The goal is a uniaxial stress of 4.5 GPa for OsSb2 (Pnnm), within 0.4 GPa. We look for the strain along [100] under uniaxial stress that gives it. The runs use r2SCAN in VASP 6.6.1. There are runs at -2, -1, +1 and +2 %. Those are the only settings we can use.

We start at -2 %. The result is -4.5 GPa.
Right now we are too low. From physics, more stretching needs more tensile stress. So the next run should use -1 %. That run gives -2.2 GPa.
Draw a straight line through the last two runs. It hits the target at about +1.9 %. The nearest setting we can use is +2 %, and it gives 4.4 GPa.
This is close enough to 4.5 GPa. We are done, after three runs.